This search finds the pressure for which the elastic constant C13 of ZnTe (wurtzite) equals 34 GPa within 1 GPa. Calculations: PBEsol, VASP. The search is limited to 0, 1.5, 3 and 4.5 GPa. Runs at other settings are not possible.

First run: 0 GPa, giving 27 GPa. After a first run at the end of the range that came out too low, only one direction is left. 1.5 GPa gives 33 GPa. The value is close enough. The search ends after two runs.